Among 11 crystals that contain oxygen, the aim is a minimum direct gap of 1.5 eV (tolerance 0.1 eV). Candidates are calculated one by one using rSCAN in GPAW. For each candidate, the formation energy is known from earlier calculations and is listed below.

| candidate | formation energy (eV/atom) |
|---|---|
| ZrO2 (fluorite) | -3.725 |
| HfSnO4 (Cmmm) | -2.839 |
| BaZrAl2O6 (I-42m) | -3.160 |
| TiO2 (P6_222) | -3.176 |
| ScGaCu2O4 (P-3m1) | -2.029 |
| YGaO3 (P6_3/mmc) | -2.993 |
| SrZrAl2O6 (I-42m) | -3.300 |
| ZrAl2PbO6 (I-42m) | -2.807 |
| LaGaO3 (cubic perovskite) | -2.920 |
| LaTaO4 (P-4m2) | -3.159 |
| GaInCu2O4 (P-3m1) | -1.367 |

The choice of the next candidate follows a trend seen in earlier results for crystals that contain oxygen: a higher formation energy mostly accompanies a smaller minimum direct gap.

1. The search begins with ZrAl2PbO6. Its calculated minimum direct gap is 3.1 eV.
2. Since the value lies above the target, we choose GaInCu2O4, a crystal with a higher formation energy (-1.367 eV/atom). It returns 1.5 eV.

The search concludes with this crystal, which matches the target.